Task: find the biaxial strain in its plane at which the band gap of InClO (single layer) reaches 4.812 eV, within 0.010 eV. Calculations with GLLB-SC in GPAW answer this. All crystals were relaxed with PBE first. Runs are possible only at -1.2, 0, +1.2 and +2.4 %.

The first run, at 0 %, gives 4.726 eV. That is too low. One run cannot show which way to go, so a second one follows at +2.4 %. It gives 4.524 eV. The last two results, joined by a straight line, point to about −1.0 %. At −1.2 %, the closest setting, the value is 4.811 eV. That is within the tolerance of the target, so the search ends.